The question is at which pressure the maximum zone-centre phonon frequency without LO shift of ZrZn2 (cubic Laves) reaches 256.7 cm⁻¹, within 3.0 cm⁻¹. I answered it with calculations using MACE-MPA-0 in MACE. Runs were only possible at 0, 2.5, 5 and 7.5 GPa, so the answer is limited to those points.

At 0 GPa, the first calculation comes out at 190.4 cm⁻¹. With the first run at the end of the range already too low, the search could only move one way. Running 5 GPa gave 237.2 cm⁻¹. The last two results, joined by a straight line, hit the target at roughly 7.1 GPa. So next is 7.5 GPa, giving 258.6 cm⁻¹. That matches 256.7 cm⁻¹ within tolerance, so the search is done.